Finding the pressure at which Ca3SbN (Pm-3m) reaches a target band gap

Exercise: at which pressure does the band gap of Ca3SbN (Pm-3m) reach 0.292 eV, within 0.006 eV? Calculations with AM05 in VASP answer this. Only the settings 0, 1.5, 3 and 4.5 GPa can be used for runs.

A first run at 4.5 GPa yields 0.164 eV. Since the first run sat at the end of the range and came out too low, the search can move in one direction only. Step: 3 GPa, giving 0.205 eV.

Drawing a straight line through the last two points puts the target near -0.2 GPa. We run the nearest setting, 0 GPa, and get 0.293 eV. This matches 0.292 eV within the tolerance, which ends the search.